The question is at which biaxial strain in the (0001) plane the strain normal to the plane of SiSn3O8 (R-3) reaches 0.396 %. A tolerance of 0.060 % is allowed. Calculations with rigid-ion Morse in LAMMPS 22 Jul 2025 answer it. The available settings are -1, -0.5, +0.5 and +1 %. No others can be used.

The search begins at +1 %. This gives -0.525 %. The value so far is too low. We know that a crystal that is stretched in a plane usually gets thinner across it. The next setting is therefore +0.5 %. It gives -0.267 %. A linear estimate puts the target at about -0.78 %. The closest setting we can use is -1 %. This yields 0.542 %. The linear estimate from the last two runs is about -0.73 %. We run the nearest setting, -0.5 %. The result is 0.265 %. The search ends without a match. Neighbouring settings -1 % and -0.5 % bracket the target 0.396 %. Both results lie outside the tolerance. Setting -0.5 % comes closest, with 0.265 %. Interpolating between the two gives about -0.74 %.